**Finding the strain along [001] under uniaxial stress that gives W2Si3Ge (Pm) a chosen uniaxial stress**

For W2Si3Ge (Pm), we look for the strain along [001] under uniaxial stress that gives a uniaxial stress of -10.471 GPa (within 2.000 GPa). Calculations with r2SCAN in VASP will tell us. Runs are possible at -3, -1.5, +1.5 and +3 %, and at no other setting.

We begin with a run at +1.5 %. It returns 6.499 GPa.

Physics tells us that more stretching needs more tensile stress. The value is too high, so we step to -1.5 %. The result is -7.373 GPa.

Right direction, too small a step. We continue to -3 %. There the value is -15.729 GPa.

None of the settings gives a result within the tolerance. The target of -10.471 GPa is bracketed by the neighbours -3 % and -1.5 %. Of these, -1.5 % comes closest, with -7.373 GPa. If we join the two results by a straight line, the target sits at about -2.1 %.